# A chosen density for ZnCd2SeS2 (Imm2), reached by varying the strain along [010] under uniaxial stress

The aim is to find the strain along [010] under uniaxial stress at which ZnCd2SeS2 (Imm2) has a density of 4.999 g/cm³, to within 0.004 g/cm³. The runs use Stillinger-Weber in LAMMPS. Only a fixed set of settings can be run here: -3.6, -2.4, -1.2 and 0 %.

We start at 0 % and get 4.972 g/cm³. The value so far is too low. Since stretching a crystal usually lowers its density, the next setting to try is -1.2 %. It gives 5.001 g/cm³. This meets the target, and we stop.